# Setting the pressure to reach a chosen lattice parameter a in InAlSb2 (P-4m2)

The task is to set the pressure so that the lattice parameter a of InAlSb2 (P-4m2) is 4.33 Å, give or take 0.02 Å. We use MACE-MPA-0+D3(BJ) calculations in MACE 0.3.16. The runs are limited to 0, 2, 4 and 8 GPa.

We begin with a run at 0 GPa. It gives 4.47 Å. It is known that pressure usually shortens the lattice parameters. The current value is too high, so the next setting was 4 GPa. This run gave 4.38 Å.

A linear estimate from the last two runs gives about 6.2 GPa. The closest setting we have is 8 GPa. The run there gives 4.30 Å. Between 4 GPa and 8 GPa there is no other setting. The target of 4.33 Å lies between their results, but neither is within the tolerance. The closest is 8 GPa, with 4.30 Å. A linear estimate gives about 6.5 GPa.